The question is at which biaxial strain in the (001) plane the density of ZrCuPb2 (P4/nmm) reaches 10.81 g/cm³, within 0.02 g/cm³. Calculations with PBEsol in VASP 6.6.1 answer it. Values can be obtained at 0, +1.2, +2.4 and +3.6 %, but not in between.

Starting at +1.2 %, the value is 11.04 g/cm³.

The result so far is too high. Since stretching a crystal usually lowers its density, the next setting is +2.4 %. It gives 10.92 g/cm³.

A straight line through the last two runs reaches the target at about +3.5 %. The nearest setting available is +3.6 %. It gives 10.81 g/cm³.

This meets the target of 10.81 g/cm³ within the tolerance. The search is complete.